Target: a lattice parameter a of 4.636 Å for TiV2WO8 (P2/m), within 0.003 Å. Setting varied: pressure. Method: PBE in VASP. Only the settings 0, 2, 4 and 8 GPa can be used here, so any value in between has to be judged from these runs.

The first run, at 2 GPa, gives 4.677 Å. The current value is too high, and pressure usually shortens the lattice parameters. This points to 8 GPa as the next setting. The run gives 4.636 Å. This is acceptably close to the target of 4.636 Å, so the search is complete.